## Finding the pressure that gives NaLi2Sb (Heusler) a chosen minimum direct gap

For NaLi2Sb (Heusler), the minimum direct gap depends on pressure. Which value gives 2.44 eV, within 0.04 eV? WC calculations in ABINIT 10.8.3 decide. Before these calculations, the crystal structures had been relaxed with another method, PBEsol. Each run must use one of the listed settings. These are 0, 2.5, 5 and 7.5 GPa.

The first run, at 0 GPa, gives 1.73 eV. Because the first run sat at the end of the range and came out too low, only one side can be searched. 2.5 GPa is tried next. It yields 2.13 eV.

The linear estimate from the last two runs is 4.4 GPa. Nearest to that is 5 GPa, which gives 2.47 eV. Close enough. The target of 2.44 eV is reached, and the search ends after three runs.

Below, the same runs are shown as a table, from first to last.

<table>
<tr><th>pressure (GPa)</th><th>minimum direct gap (eV)</th></tr>
<tr><td>0</td><td>1.73</td></tr>
<tr><td>2.5</td><td>2.13</td></tr>
<tr><td>5</td><td>2.47</td></tr>
</table>